The question is at which pressure the change in volume per atom of In4BiSb3 (I4mm) reaches -3.30 %, within 0.20 %. Calculations with HSE06 in the unnamed plane-wave code answer it. The set of accessible settings is limited to 0.5, 1, 1.5 and 2 GPa.

The first setting is 0.5 GPa. It yields -1.68 %. The first run used a setting at one end of the range. Its result was too high. Only settings on one side now remain. The next run uses 1.5 GPa. It gives -4.48 %. A straight line through the last two runs reaches the target at about 1.08 GPa. The nearest available setting is 1 GPa. It gives -3.23 %. This matches the target of -3.30 % closely enough. The search ends.